# Searching crystals of space group Pmc2_1 for a crystal with a wanted band gap

We search 8 crystals of space group Pmc2_1 for one with a band gap of 2.325 eV (to within 0.090 eV), calculating candidates one by one with PBEsol in the unnamed code. From earlier calculations, the candidates have the following values of formation energy.

\begin{tabular}{lr}
\hline
candidate & formation energy (eV/atom) \\
\hline
Cs2Sn2Br5Cl & -1.3738 \\
Ti2SiC & -0.5732 \\
ZnBeS2 & -0.9492 \\
ZnBeTe2 & -0.3601 \\
ZnBeSe2 & -0.7158 \\
TiTaSi2 & -0.6866 \\
PdPtSiGe & -0.5926 \\
Nb2SiC & -0.2621 \\
\hline
\end{tabular}

For crystals of space group Pmc2_1, earlier results suggest that the band gap is mostly smaller where the formation energy is higher, and the search follows this trend. The first result, for Nb2SiC, is 0.000 eV. The value is too low, and ZnBeSe2, having a lower formation energy of -0.7158 eV/atom, is therefore examined. It gives 2.335 eV. This crystal fits the search, and no further candidates need to be checked.